Target minimum direct gap: a search over crystals that contain tin

Target: a minimum direct gap of 3.750 eV, within 0.100 eV, among 14 crystals that contain tin. Candidates are computed one by one using LDA in GPAW 26.7.0. All crystal structures had been relaxed with rev-vdW-DF2 before these calculations. Candidates and their mean atomic mass, known beforehand:

```
candidate     structure  mean atomic mass (u)
MgSn2S3          P4/nmm                  59.7
Sn4TeSeS2            Pm                  93.2
ZnSnSe2           P-6m2                  85.5
Sn2Pb2Te3Se          Pm                 139.2
BaSn3O4              Cm                  69.7
MgSnF4           Pmn2_1                  36.5
SiSnS2F2         Pmn2_1                  41.5
CdGe2SnO4            Cm                  55.0
Sn2Pb2Se3S           Pm                 115.1
SnF2         P2_12_12_1                  52.2
SnPbSe2          Pmn2_1                 121.0
GeSnO2           Cmc2_1                  55.8
SnPbF4           P4/nmm                  67.0
SrSnO2           P2_1/m                  59.6
```

Following earlier results for crystals that contain tin, in which a higher mean atomic mass mostly came with a smaller minimum direct gap, the choice is made accordingly.

We start with Sn4TeSeS2, which gives 0.727 eV.

Since the value is too low, we pick MgSnF4 with its lower mean atomic mass (36.5 u) and obtain 3.750 eV.

That matches 3.750 eV within tolerance, and this crystal is the one looked for, found after two runs.